At which biaxial strain in the (0001) plane does the density of VCr2AlO6 (R3) reach 4.585 g/cm³, within 0.008 g/cm³? We answer this with SevenNet-0+D3(BJ) calculations in SevenNet 0.13.0. We can run the calculations only at -2, -1, 0, +1 and +2 %.

We start at 0 % and get 4.646 g/cm³.

The current value is too high. Physics tells us that stretching a crystal usually lowers its density. On that basis we pick +2 % next and get 4.570 g/cm³.

The target lies between the results at 0 % and +2 %, so we try +1 %, which lies between them. It gives 4.608 g/cm³.

The search ends without a match. The neighbouring settings +1 % and +2 % bracket 4.585 g/cm³, yet both results miss the tolerance. +2 % comes closest at 4.570 g/cm³, and linear interpolation between the two puts the target at about +1.6 %.